Finding the thickness of a film with (010) faces at which the ionisation energy of Ge2TeSe (Cm) is 5.32 eV, within 0.01 eV, took several HSE06@PBE calculations in GPAW 26.7.0, which I describe below. Before these calculations, the structures were relaxed with r2SCAN. Runs are possible only at 6.1, 8.1, 10.1 and 12.1 Å, so that is the set of settings to choose from.

My starting point was 12.1 Å, and the result there was 5.07 eV. Since the starting run sat at the extreme end of the range and its result was already too low, the search could only move the other way. I tried 10.1 Å next and got 5.13 eV. The value moved toward the target without reaching it, so the next run was at 8.1 Å, further in the same direction, and came out at 5.14 eV. That step went the right way but not far enough, so I went further on to 6.1 Å, which gave 5.31 eV. Since this lies within the tolerance, the search was complete after four runs.